The question to be answered is at which biaxial strain in the (0001) plane the density of WMoSe4 (P-6m2) reaches 7.73 g/cm³, within 0.02 g/cm³. It is answered by calculations with rev-vdW-DF2 in CP2K. Calculations can be carried out at the following settings only: -1.2, 0, +1.2 and +2.4 %.

A first run is made at 0 %, and a value of 7.88 g/cm³ is obtained. The next setting is fixed by the observation that stretching a crystal usually lowers its density. As the present value is too high, the run is made at +2.4 %. It gives 7.60 g/cm³. A straight line through the last two runs reaches the target at about +1.3 %. The nearest available setting is +1.2 %, which gives 7.73 g/cm³. This value is accepted, as it lies within the tolerance of the target.